Using SCAN in VASP, we calculate the band gap of 13 crystals that contain gallium one by one until a value of 0.44 eV, within 0.10 eV, is found. Prior to these calculations, the structures were relaxed with r2SCAN.

For each candidate, the mean atomic mass is available in advance, as listed below.

```
candidate    structure  mean atomic mass (u)
AlGa3As3N         P3m1                    59
Sc4GaN5           R-3m                    32
AlGa2Sb3            Cm                    89
AlGa2InS6           R3                    47
RbGaS2            C2/c                    55
Nb6AlGa           Pm-3                    82
AlGa2AsN2       C222_1                    45
V4GaTe8          F-43m                   100
Ga2SbP              Pm                    73
GaIn4Sb3As2         Cm                   104
GaRe3           I4/mmm                   157
GaIn2Sb3         P-3m1                   111
NbGaO4            C2/m                    38
```

For crystals that contain gallium, earlier results indicate that the band gap is mostly smaller where the mean atomic mass is higher. This trend guides the search. GaIn4Sb3As2 is calculated first and gives a band gap of 0.00 eV. This is below the target, so a crystal with a lower mean atomic mass is next: AlGa2Sb3, with 89 u. It gives 0.28 eV. A straight line through the last two results puts the target at a mean atomic mass of about 80 u. Of the remaining candidates, Nb6AlGa comes nearest (82 u), and it gives 0.00 eV. With Nb6AlGa, the result departs further from the target, contrary to expectation. Factors other than the mean atomic mass therefore matter, and we continue. Since the result falls short of the target, the next candidate has a lower mean atomic mass. This is Ga2SbP (73 u), which gives 0.39 eV. It is the crystal that was looked for, and the search ends here.